# Locating the biaxial strain in the (100) plane that gives Al3InO6 (Cm) a chosen density

Calculations with PET-OMat-S, run in UPET, are used to find the biaxial strain in the (100) plane at which Al3InO6 (Cm) has a density of 4.547 g/cm³ to within 0.004 g/cm³. Runs can be performed only at -2.25, -1.5, -0.75 and 0 %.

Starting at −0.75 % gives 4.487 g/cm³. So far the value is too low. It is known that stretching a crystal usually lowers its density. Accordingly, −2.25 % is tried next and gives 4.546 g/cm³. That meets the target of 4.547 g/cm³ within the tolerance, and the search stops after two runs.